**Protocol: the biaxial strain in the (0001) plane needed for a target strain normal to the plane of Y2GeSb2Te7 (P3m1)**

At which biaxial strain in the (0001) plane does the strain normal to the plane of Y2GeSb2Te7 (P3m1) come to -1.93 %, within 0.20 %? I settle this with rev-vdW-DF2 calculations in VASP. My calculations are restricted to the settings -3, -1.5, +1.5 and +3 %, so I cannot evaluate any value in between.

I begin with a run at -3 % and obtain 2.26 %. The last run left the value too high. Given that a crystal that is stretched in a plane usually gets thinner across it, the next setting should be -1.5 %. With it I get 1.15 %. The linear estimate from the last two runs is about +2.7 %. The closest setting is +3 %. It gives -2.44 %. The results at -1.5 % and +3 % bracket the target. Next I take +1.5 %, between the two, with a result of -1.22 %. The search ends without a match. Neighbouring settings +1.5 % and +3 % bracket the target of -1.93 %, yet both results stay outside the tolerance. I record +3 % as the closest, with -2.44 %, and note that linear interpolation puts the target at about +2.4 %.